The aim was to find the pressure that brings the lattice parameter a of Sc2InN3 (P-3m1) to 3.2308 Å, within 0.0010 Å. The calculations used PBE in VASP. Only the settings 0, 1.5, 3 and 4.5 GPa can be computed.

At 0 GPa, the first calculation gave 3.2549 Å. So far the result is too high. It is known that pressure usually shortens the lattice parameters. The search therefore moves to 1.5 GPa. There the value is 3.2465 Å.

A straight line through the last two runs reaches the target at about 4.3 GPa. The nearest available setting is 4.5 GPa, which gave 3.2307 Å. This lies within the tolerance of the target value. No further runs are needed.